**Locating the thickness of a film with (11-20) faces at which AlSb (wurtzite) attains a given ionisation energy**

At what thickness of a film with (11-20) faces does the ionisation energy of AlSb (wurtzite) reach 5.10 eV, within 0.01 eV? We answer this with PBEsol+D3(BJ) calculations in PySCF 2.15.1. All structures used here were relaxed beforehand with r2SCAN. Runs are limited to 6.5, 8.7, 10.9 and 13 Å, and no intermediate settings are available.

The first run, at 6.5 Å, gives 5.18 eV. A value that is too high at the outermost setting leaves only one direction for the search. The next run therefore used 8.7 Å, and the value obtained was 5.17 eV. The change was in the right direction but too small, so we move further to 13 Å and obtain 5.01 eV. The target lies between the results at 8.7 Å and 13 Å, so the next run is at 10.9 Å, between them. It gives 5.10 eV. At 10.9 Å we obtain 5.10 eV, which meets the target. In total, four runs were needed.

The following table collects all of these runs in the sequence in which they were performed.

| thickness (Å) | ionisation energy (eV) |
|---|---|
| 6.5 | 5.18 |
| 8.7 | 5.17 |
| 13 | 5.01 |
| 10.9 | 5.10 |